This section follows a search for the pressure at which the density of NaCoO2 (R-3m) equals 5.131 g/cm³ within 0.020 g/cm³, using PBE in SIESTA. The calculations can only be run at the following settings: 0, 2.5, 5, 7.5 and 10 GPa.

A first calculation at 0 GPa yields 4.872 g/cm³.

As pressure raises the density, and the present value is too low, the search moves towards 5 GPa. With this setting we obtain 5.040 g/cm³.

A straight line through the last two runs reaches the target at about 7.7 GPa. The nearest setting available is 7.5 GPa, which gives 5.118 g/cm³.

The search ends here after three runs. At 7.5 GPa the value is 5.118 g/cm³, which meets the target.